Finding the share of Ti replaced by Zr that gives Sc4Ti3O12 (R-3) the wanted mean nearest-neighbour distance

Using SevenNet-0+D3(BJ) in SevenNet, I search for the share of Ti replaced by Zr at which the mean nearest-neighbour distance of Sc4Ti3O12 (R-3) equals 2.0059 Å, within 0.0040 Å. I can only run the calculation at the following settings: 0, 33.3, 66.7 and 100 %.

I begin at 100 %, which gives 2.0705 Å. Since I began at an extreme setting and the value was too high, every remaining candidate lies on one side of it. I therefore move to 66.7 % and obtain 2.0514 Å. The direction was right and the step too small. At 33.3 %, further on, the value is 2.0047 Å. That meets the tolerance, and the search is complete.

To close, I list the runs described above in the table below, kept in the order in which I ran them.

| share replaced (%) | mean nearest-neighbour distance (Å) |
|---|---|
| 100 | 2.0705 |
| 66.7 | 2.0514 |
| 33.3 | 2.0047 |